Looking for the biaxial strain in the (100) plane that gives HfSeS (P2/m) a strain normal to the plane of −1.257 % (within 0.100 %). Using PBE+D3(BJ) in VASP. Settings are limited to -3, -1.5, +1.5 and +3 %. Other values cannot be run.

At −1.5 % the value is 0.536 %. Value too high at this point. A crystal that is stretched in a plane usually gets thinner across it, so we try +1.5 % next. The run gives −0.602 %. A line through the last two points hits the target near +3.2 %. Closest option is +3 %. Got −1.258 %. The result is within the tolerance. The search is finished after three runs.

Here are the runs in the order they were done.

```
strain (%)  normal strain (%)
−1.5                    0.536
1.5                    −0.602
3                      −1.258
```